### Screening crystals of space group Imm2 for a given Fermi velocity

Which of 10 crystals of space group Imm2 has a Fermi velocity of 3.0 ×10⁵ m/s, within 0.1 ×10⁵ m/s? The Fermi velocity is calculated for one candidate at a time, with PBE in CP2K 2026.2. The table lists the candidates with their known mean atomic mass.

```
candidate  mean atomic mass (u)
NbVP2                        51
CrWN2                        66
NbW2Mo                      139
Ta2GeTe                     141
Nb2AsP                       73
NiPtW                       146
TaNbP2                       84
Ti2SeS                       52
TaWC2                        97
HfTaN2                       97
```

Earlier results for crystals of space group Imm2 suggest a rule. A higher mean atomic mass mostly comes with a higher Fermi velocity. Candidates were chosen with this in mind. The search begins with TaNbP2, which gives 3.5 ×10⁵ m/s. This lies above the target. A lower mean atomic mass is needed. Nb2AsP has 73 u and gives 3.0 ×10⁵ m/s. This is the crystal that was looked for. No further crystals were checked.